We seek the pressure at which AlGa2InSb4 (Cm) has a change in volume per atom of -3.00 %, to within 0.30 %. The answer comes from PBEsol calculations run in GPAW. The accessible settings are limited to 1.5, 3, 4.5 and 6 GPa.

The first setting tried is 3 GPa. It gives -5.21 %.

This value is too low. One run does not show which way to move, so a second run is made at 4.5 GPa. It gives -7.29 %.

A straight line through the last two runs reaches the target at about 1.4 GPa. The nearest available setting is 1.5 GPa, which gives -2.84 %.

This result is within the tolerance. No further run is needed.

The following table summarizes every run in chronological order.

```
pressure (GPa),change in volume (%)
3,-5.21
4.5,-7.29
1.5,-2.84
```